Goal for GeC (R-3m): find the thickness of a film with (11-20) faces that gives a work function of 4.532 eV, to within 0.008 eV. Runs are done in VASP at the PBE level. Calculations are limited to 4.9, 6.5, 8.1 and 9.8 Å.

Beginning with 6.5 Å, the value comes out at 4.631 eV. Too high so far, and one run does not show which way to go. A second run at 9.8 Å gives 4.496 eV. Results at 6.5 Å and 9.8 Å lie on either side of the target. Next, 8.1 Å: 4.533 eV. Close enough to 4.532 eV. Stopped after three runs.